### Screening crystals of the CsCl type for a specified Drude plasma energy

Among 8 crystals of the CsCl type, a crystal is sought with a Drude plasma energy of 3.7 eV, within a tolerance of 0.1 eV. The Drude plasma energy of each candidate is calculated in turn with LDA, using FLEUR. The geometries were not optimised in this step, having previously been relaxed with PBE. The Fermi velocity of each candidate is known from earlier calculations and is listed below.

```
candidate,mean Fermi velocity (×10⁵ m/s)
InRh,3.9
YMg,2.8
GaCo,2.7
TiRu,6.4
AlRh,5.4
GaRu,4.7
GaNi,6.7
YZn,2.9
```

For crystals of the CsCl type, earlier results suggest that a higher Fermi velocity usually accompanies a higher Drude plasma energy, and the candidates are chosen with this in mind.

For AlRh, the first candidate, the calculation yields 4.9 eV.

The result lies above the target. A candidate with a lower Fermi velocity is therefore selected, namely InRh, at 3.9 ×10⁵ m/s, and its calculation yields 4.8 eV.

Being too high, this value points to a crystal with a lower Fermi velocity. YMg, with 2.8 ×10⁵ m/s, is calculated next and gives 3.7 eV.

This identifies the crystal sought, and the search concludes after three runs.